Tuning the density of Mo2TeSe3 (P3m1) through the biaxial strain in the (0001) plane

This search looks for the biaxial strain in the (0001) plane that gives Mo2TeSe3 (P3m1) a density of 7.367 g/cm³, within 0.010 g/cm³. Each run is a calculation with MACE-MPA-0+D3(BJ) in MACE. The calculations could be run only at -2.25, -1.5, -0.75 and 0 %.

A first run at 0 % returns 7.215 g/cm³. The result is too low. Basic physics says that stretching a crystal usually lowers its density. This makes -1.5 % the sensible next setting. It returns 7.365 g/cm³. The value falls within the tolerance. With two runs, the search is complete.